The pressure at which TiB2 (P6/mmm) reaches a given lattice parameter a

The target is a lattice parameter a of 3.033 Å for TiB2 (P6/mmm), within 0.003 Å. The setting to vary is the pressure. Each run uses CHGNet 0.3.0 in the chgnet package. The available settings are 0, 4, 8, 12 and 16 GPa, and no others.

At 12 GPa, the first run gives 2.998 Å.
At this point the value is too low. The next setting follows from a known fact: pressure usually shortens the lattice parameters. So we take 4 GPa. This gives 3.020 Å.
From the last two runs, a straight line puts the target at about -0.7 GPa. The nearest setting is 0 GPa. There we get 3.035 Å.
This is within the tolerance. The search ends.